# Searching films with (100) faces for a chosen ionisation energy

The target is an ionisation energy of 6.23 eV, within 0.10 eV. The candidates are 13 films with (100) faces. One candidate at a time is calculated with PBE in CP2K.

Each candidate has a band gap from earlier calculations. These values are collected in the table.

| candidate | crystal structure | film | band gap (eV) |
|---|---|---|---|
| TiO2(100) | Pbcn | 9.2 Å | 2.317 |
| SrBiBrO2(100) | Cmcm | 5.9 Å | 2.238 |
| HfO2(100) | P4_2/nmc | 7.1 Å | 3.930 |
| Si3Pb2C5(100) | C2 | 7.5 Å | 0.348 |
| Al2GaP2N(100) | I-4m2 | 5.5 Å | 0.211 |
| Zn5TeS4(100) | I-4m2 | 6.0 Å | 1.343 |
| GaAlP2(100) | P-4m2 | 9.7 Å | 1.011 |
| TaNbO5(100) | Pmn2_1 | 7.7 Å | 2.522 |
| Nb2O5(100) | C2/m | 19.5 Å | 1.327 |
| Sr2TiSnO6(100) | I4/m | 8.5 Å | 2.266 |
| SnPb4S5(100) | I4/mmm | 8.5 Å | 1.189 |
| Sr2MgB2O6(100) | C2/m | 8.0 Å | 3.322 |
| AlPO4(100) | I-4 | 10.2 Å | 3.820 |

Earlier results for films with (100) faces show a trend. Those with a larger band gap mostly have a higher ionisation energy. This guides the choice of candidate.

First, TaNbO5(100) is calculated. It gives 6.51 eV. This is above the target. The next candidate should have a smaller band gap. The choice is Sr2TiSnO6(100) (2.266 eV), which gives 6.21 eV. With this result the search is complete after two runs. This crystal is the answer.